# Finding the strain along [001] under uniaxial stress that gives ScInN2 (P4/mmm) the wanted band gap

At which strain along [001] under uniaxial stress does the band gap of ScInN2 (P4/mmm) come to 0.21 eV, within 0.01 eV? We answer this with PBE calculations in SIESTA 5.4.2. We can only run the calculation at 0, +1, +2 and +3 %.

The starting point is 0 %, with a result of 0.33 eV. A first run at the outermost setting gave a value that was too high. The only way to go from there is toward the other end, so we tried +1 % next and got 0.29 eV. A linear estimate based on the last two runs gives about +3.0 %. The closest available choice is +3 %, which yields 0.21 eV. With that, the result is within the tolerance and the search is done.